We determine, with r2SCAN in the unnamed code, the share of Te replaced by Se at which TaNbTe8 (P422) attains a density of 6.674 g/cm³ to within 0.030 g/cm³. The accessible settings are restricted to 0, 37.5, 50, 87.5 and 100 %.

A first calculation at 0 % yields 7.080 g/cm³. The first run, at an extreme setting, gave a value too high, so only settings on one side remain. 37.5 % is next and gives 6.931 g/cm³.

The direction is right, the step too small. At 50 %, further on, the result is 6.870 g/cm³. The last two results, joined by a straight line, meet the target near 90 %. At 87.5 %, the closest available setting, the value is 6.655 g/cm³. With this result within tolerance, the search for 6.674 g/cm³ ends.

The complete sequence of runs is given in the following table.

```
share replaced (%)  density (g/cm³)
0                             7.080
37.5                          6.931
50                            6.870
87.5                          6.655
```